## Finding a crystal with a chosen volume per atom among crystals that contain oxygen

We look for a crystal with a volume per atom of 13.6 Å³, give or take 0.3 Å³, among 12 crystals that contain oxygen. The calculations use PBEsol in GPAW and are done for one candidate at a time. To guide the search, we use the mean atomic mass of each candidate, which is already available:

```
candidate,structure,mean atomic mass (u)
FePb2BiO6,P4/mmm,78
Zr2SnPbO6,P4/mmm,60
GeSnO4,P-6m2,43
Mg2CdSnO4,P4/mmm,43
HfPbO3,P4mm,87
PbSbO3,Fm-3m,75
V2ZnO6,C2,29
LiYTeO,P3m1,60
IrWMoO9,P4mm,51
ZrTiMn2O6,R3,34
BaBiO3,C2/m,79
Sr2MgMoO6,Fm-3m,39
```

Earlier calculations on crystals that contain oxygen show that the volume per atom mostly increases with the mean atomic mass. This rule, which we apply only to crystals that contain oxygen, guides the choice.

1. For the first candidate, BaBiO3, we obtain a volume per atom of 16.4 Å³.
2. The result is above the target. The next candidate should have a lower mean atomic mass, so we take Zr2SnPbO6 (60 u) and obtain 14.1 Å³.
3. This is too high, so we turn to a crystal with a lower mean atomic mass: IrWMoO9, with 51 u. It gives 13.4 Å³.

Since this crystal meets the target, the search is finished after three runs.